Using rev-vdW-DF2 in VASP, we search for the biaxial strain in the (0001) plane at which the mean nearest-neighbour distance of Mo2Se3S (P3m1) equals 2.478 Å within 0.002 Å. The available settings are limited to -3, -1.5, 0, +1.5 and +3 %.

Starting at +1.5 % gives 2.508 Å. It is known that stretching a crystal usually moves its atoms apart. With the value too high, the next setting is −1.5 %, and it gives 2.488 Å. By a straight line through the last two points, the target lies near −3.0 %. At −3 %, the closest available, the result is 2.479 Å. This is within tolerance of the target, so the search ends.